A search over the share of Pd replaced by Pt for a chosen Poisson's ratio of Pd (fcc)

We determine, through calculations with EAM in LAMMPS, the share of Pd replaced by Pt at which the Poisson's ratio of Pd (fcc) equals 0.389 within 0.001. Runs were possible at 0, 25, 50, 75 and 100 % and at no other settings, which limits the question to these points.

A first calculation at 0 % gives 0.383.

With the first run at a limit of the range and its value too low, the search could move in one direction only. It turned next to 25 %, and the result was 0.384.

The direction was right, the distance not yet sufficient, so the next run at 75 % gives 0.395.

A straight line through the last two runs reaches the target at about 48 %. The nearest available setting is 50 %, which gives 0.390.

This meets the target of 0.389 within the tolerance, and the search stops.